Using SIESTA with LDA, the band gap was computed candidate by candidate to find which of 15 crystals that contain magnesium comes to 3.3 eV within 0.1 eV. All crystal structures were relaxed beforehand with PBEsol.

The mean atomic mass is already known for every candidate and is listed below.

| candidate | mean atomic mass (u) |
|---|---|
| MgCd2Se2S (Cmc2_1) | 73 |
| Mg6Bi3As (Cm) | 85 |
| MgZnSiO4 (I2_12_12_1) | 26 |
| MgIn2O4 (spinel) | 45 |
| MgPb3Te2Se2 (P3m1) | 132 |
| MgSc (C2/m) | 35 |
| CaMgO2 (P4/mmm) | 24 |
| MgZnO2 (Pmmn) | 30 |
| Li2MgTl (Heusler) | 61 |
| Mg2Co (P6_222) | 36 |
| MgZnSe2 (P3m1) | 62 |
| Mg4Ni3 (C2/m) | 39 |
| MgZrGaRu (F-43m) | 72 |
| MgScGaO4 (Imma) | 29 |
| CaMgS2 (P4/mmm) | 32 |

The choice of candidates was guided by earlier results for crystals that contain magnesium, in which those with a higher mean atomic mass mostly show a smaller band gap.

Calculation starts with MgPb3Te2Se2, which gives 0.7 eV. Since the value falls short, a candidate with a lower mean atomic mass comes next. That is MgCd2Se2S (73 u), which gives 1.4 eV. Below target. Next is CaMgS2, chosen for its lower mean atomic mass (32 u), with the result 2.0 eV. Since the value is below the target, the next choice is CaMgO2, whose mean atomic mass is lower at 24 u. The result is 3.2 eV. Hence this crystal is the one being looked for, and no further candidates need to be examined.